### Search over pressure for the target volume per atom of Al6CoCu4Ru (P2/m)

Runs with PBEsol in VASP determine at which pressure the volume per atom of Al6CoCu4Ru (P2/m) equals 13.463 Å³, within 0.030 Å³. The search is limited to the settings 0, 1.5, 3, 4.5 and 6 GPa.

The search begins at 0 GPa, with a result of 13.533 Å³.

The value so far is too high. Since pressure lowers the volume per atom, the search moves to 3 GPa, which gives 13.245 Å³.

Since the runs at 0 GPa and 3 GPa bracket the target, we try 1.5 GPa in between and obtain 13.384 Å³.

Both neighbouring settings, 0 GPa and 1.5 GPa, miss the tolerance, although their results lie on either side of the target of 13.463 Å³. Of the two, 0 GPa is closer, with 13.533 Å³. A linear estimate puts the target at about 0.7 GPa.